Objective: a substitution energy of 3.53 eV ± 0.30 eV among 12 phosphorus-doped crystals. Method: LDA in VASP, one candidate per run. Table of changes in volume per atom for all candidates, taken from earlier calculations:

| candidate | crystal structure | defect | change in volume (%) |
|---|---|---|---|
| BN | wurtzite | P-doped, cell of 36 atoms | 5.0 |
| Ti2Nb2CN3 | I4/mmm | P-doped, cell of 32 atoms | 3.3 |
| TaMoTeSe3 | P3m1 | P-doped, cell of 24 atoms | −0.5 |
| Hf3CN2 | P-3m1 | P-doped, cell of 24 atoms | 3.5 |
| GaInO3 | R3c | P-doped, cell of 40 atoms | 0.2 |
| SrNbO3 | P4/mbm | P-doped, cell of 30 atoms | 4.7 |
| Zr3Si5C8 | P-4 | P-doped, cell of 32 atoms | −0.7 |
| HfWN | P31m | P-doped, cell of 27 atoms | 3.7 |
| Zn5CdTe3S3 | P3m1 | P-doped, cell of 36 atoms | −2.8 |
| Nb3B2 | P4/mbm | P-doped, cell of 30 atoms | 1.7 |
| TiSi3C4 | P3m1 | P-doped, cell of 32 atoms | 3.4 |
| SrCaO2 | R-3m | P-doped, cell of 28 atoms | 5.0 |

In earlier results for phosphorus-doped crystals, changes in volume per atom and substitution energies mostly moved in the same direction: a larger change in volume per atom, a higher substitution energy. This trend guides the selection here. The first candidate is P-doped SrNbO3. Its substitution energy comes out as 6.19 eV. Too high. Moving to a smaller change in volume per atom, P-doped Nb3B2 (1.7 %) is calculated and yields −0.61 eV. Linear estimate from the last two points: change in volume per atom about 3.5 %. The closest remaining candidate is P-doped Hf3CN2, at 3.5 %, which yields 1.72 eV. The result is too low. P-doped HfWN, with a larger change in volume per atom (3.7 %), follows and gives 3.32 eV. That matches the target of 3.53 eV, so this crystal is the one sought. The search is complete after four runs.